### Finding the strain along [001] under uniaxial stress at which Ga3AlAs4 (Cm) reaches a target volume per atom

The question is at which strain along [001] under uniaxial stress the volume per atom of Ga3AlAs4 (Cm) reaches 23.30 Å³, within 0.02 Å³. We answer it with PBEsol calculations in GPAW 26.7.0. Only 0, +1.5, +3 and +4.5 % are possible settings for a run here.

At +1.5 % the result is 23.14 Å³. We are too low at the moment. We know that stretching a crystal usually gives it more volume. That points to +4.5 %, which gives 23.45 Å³. The linear estimate from the last two runs is about +3.0 %. The nearest setting we can use is +3 %: 23.29 Å³. That lands within the tolerance around the target 23.30 Å³, and we stop.